**Screening crystals that contain indium by band gap**

The target is a band gap of 1.186 eV, within 0.090 eV, and the candidates are 16 crystals that contain indium. Calculations with HSE06 in VASP are run for one of them at a time. The structures used here were not relaxed with the same method. They had been relaxed earlier with PBEsol.

Each candidate's mean atomic mass is known in advance. Here they are.

| candidate | structure | mean atomic mass (u) |
|---|---|---|
| Y2GaInSe6 | P-6m2 | 83.6 |
| Al3Ga4InP8 | Pm | 45.2 |
| Ga3InSb2P2 | Cm | 78.7 |
| In4Bi3Sb | I4mm | 151.0 |
| NaInTe2 | I4/mcm | 98.3 |
| AlGa2In2Sb5 | P1 | 100.5 |
| NbIn2SbO8 | P2 | 47.7 |
| InP | rock salt | 72.9 |
| Al2Ga2In4SbAs7 | Amm2 | 81.2 |
| GaInN2 | P3m1 | 53.1 |
| InCuF4 | C2/m | 42.4 |
| AlIn2Sb2P | Cm | 88.5 |
| AlGa2In2P5 | R3m | 55.1 |
| Al2Ga3InAs6 | P31m | 69.0 |
| InTe | P6_3/mmc | 121.2 |
| In2IBr | Amm2 | 109.1 |

We are guided by earlier results for crystals that contain indium, in which those with a higher mean atomic mass mostly show a smaller band gap.

First we calculate In4Bi3Sb and obtain 0.000 eV. The value falls short, so we go to InTe, whose mean atomic mass of 121.2 u is lower. We obtain 0.000 eV. Too low. The next candidate, AlIn2Sb2P, has a lower mean atomic mass of 88.5 u and gives 1.124 eV. That matches the target of 1.186 eV, so this crystal is the one sought.